At which pressure does the band gap of Ga2TeSe (R3m) reach 0.510 eV, within 0.020 eV? We answer this with r2SCAN+D4 calculations in VASP 6.6.1. The structures used here come from a prior relaxation with PBE+D3(BJ). Runs are only possible at the following settings: 0, 1, 2 and 3 GPa.

The search begins at 0 GPa, with a result of 0.641 eV. With the first run already at an end of the range and its value too high, there was just one direction left to go. Moving that way to 1 GPa gave 0.503 eV. The result falls within the tolerance, which completes the search in two runs. An interpolation between the runs places the exact value of 0.510 eV at roughly 0.95 GPa.